Young's modulus as a selection criterion for crystals that contain germanium

Calculations with SevenNet-0 in SevenNet are carried out on 9 crystals that contain germanium, one at a time, to find one with a Young's modulus of 45.2 GPa, within 5.0 GPa.

For all candidates, the volume per atom has already been calculated. The values are collected below.

| candidate | volume per atom (Å³) |
|---|---|
| Si6Ge3Sn2C (Cm) | 20.93 |
| Na2MgGeO4 (C2/m) | 10.68 |
| CoNi2PdSi2Ge2 (Pm) | 13.54 |
| Pt4Si3Ge3 (Pm) | 17.33 |
| Si3Ge4Pb (Amm2) | 24.59 |
| Co4Si3Ge (Pmc2_1) | 12.08 |
| Si3Ge8Sn3 (Cm) | 25.29 |
| ZnGeAs2 (I-42d) | 23.54 |
| NiPtIr2Ge4 (Pm) | 15.68 |

In earlier results for crystals that contain germanium, those with a larger volume per atom have mostly shown a lower Young's modulus. The search makes use of this relation when selecting candidates.

The first calculation is carried out for CoNi2PdSi2Ge2 and yields a Young's modulus of 92.3 GPa.

The target has been exceeded, which calls for a larger volume per atom. The next candidate is Pt4Si3Ge3, with 17.33 Å³, and the result is 52.5 GPa.

The value lies above the target. The search therefore moves to ZnGeAs2, whose volume per atom of 23.54 Å³ is larger, and obtains 47.1 GPa.

This is the crystal that was sought, and the search concludes here.